### The strain along [010] under uniaxial stress required for a given density of AlGa3O6 (Cm)

For AlGa3O6 (Cm), the strain along [010] under uniaxial stress is sought at which the density equals 5.235 g/cm³, within 0.004 g/cm³. Calculations with PBE, carried out in VASP, provide the answer. Calculations can be performed only at the following settings: -3.6, -2.4, -1.2 and 0 %.

The initial run is made at -2.4 %. It gives 5.204 g/cm³.

At this stage the result is too low. It is known that stretching a crystal usually lowers its density, and the search therefore moves to -3.6 %, where the value is 5.234 g/cm³.

The deviation from the target is within the tolerance, and the search ends here.